### Finding the biaxial strain in the (010) plane that gives V3B4 (Immm) a chosen density

The target is a density of 5.483 g/cm³ for V3B4 (Immm), within 0.020 g/cm³, and the variable to adjust is the biaxial strain in the (010) plane. Each run was a calculation with PBEsol in VASP 6.6.1. For this part of the report, the only settings that could be modelled were -2, -1, 0, +1 and +2 %.

At 0 %, the first calculation gives 5.572 g/cm³. It is known that stretching a crystal usually lowers its density. As the result up to this point was too high, this pointed towards +2 %, which gave 5.416 g/cm³.

A linear estimate from the last two runs puts the target at roughly +1.1 %, so the next run was at +1 %, the closest setting available. It gives 5.493 g/cm³. This is close enough to 5.483 g/cm³ to meet the tolerance, and so the search ended.